The task is to find, among 11 crystals of space group R3m, one with a c-axis lattice thermal conductivity at 300 K of 41.3 W/(m K), to within 2.0 W/(m K). Each candidate needs its own r2SCAN calculation in the unnamed plane-wave code. Here is the known mean atomic mass of each candidate.

| candidate | mean atomic mass (u) |
|---|---|
| Cd5Te4Se | 115.1 |
| AlGa4P5 | 46.1 |
| GaN | 41.9 |
| Cd4HgTe3Se2 | 119.1 |
| GeTe | 100.1 |
| Al5SbAs3P | 51.2 |
| Ga7As6P | 69.2 |
| MgCd4Te3Se2 | 101.5 |
| Hg5Te4Se | 159.2 |
| GaIn6As7 | 91.6 |
| Ga3In2Sb5 | 104.8 |

Earlier results for crystals of space group R3m show that a higher mean atomic mass mostly goes with a lower c-axis lattice thermal conductivity at 300 K. We use this to choose the next candidate.

For GeTe, the first candidate, you obtain 2.0 W/(m K). The value is too low. Next is Al5SbAs3P, whose mean atomic mass of 51.2 u is lower, and the result is 22.4 W/(m K). Since the value falls short of the target, GaN comes next, with a lower mean atomic mass of 41.9 u. It gives 137.9 W/(m K). A straight line through the last two results puts the target at a mean atomic mass of about 49.7 u. Of the candidates left, AlGa4P5 comes nearest with 46.1 u, and it gives 42.4 W/(m K). That matches the target of 41.3 W/(m K), and the search ends after four runs.